Setting the biaxial strain in the (001) plane to get the target Fermi velocity for Ta (bcc)

The question was what biaxial strain in the (001) plane brings the Fermi velocity of Ta (bcc) to 6.11 ×10⁵ m/s, give or take 0.01 ×10⁵ m/s. I searched for the answer with SCAN in VASP 6.6.1. I should mention that the geometries were relaxed beforehand with PBEsol. Any run I do has to be at one of 0, +0.5, +1 and +1.5 %, as no other settings are possible.

My first run, at 0 %, gave 6.29 ×10⁵ m/s.

The value from my first run was too high, and that run had used the last setting available in that direction. That left one side only, so I tried +0.5 % and got 6.25 ×10⁵ m/s.

The direction was right but the step too small, so the next run was at +1 %, which gave 6.20 ×10⁵ m/s.

Following a straight line through the last two results, I expected the target near +1.90 %. So I tried +1.5 %, the nearest setting, and got 6.11 ×10⁵ m/s.

This meets the target of 6.11 ×10⁵ m/s within the tolerance, and I ended the search after four runs.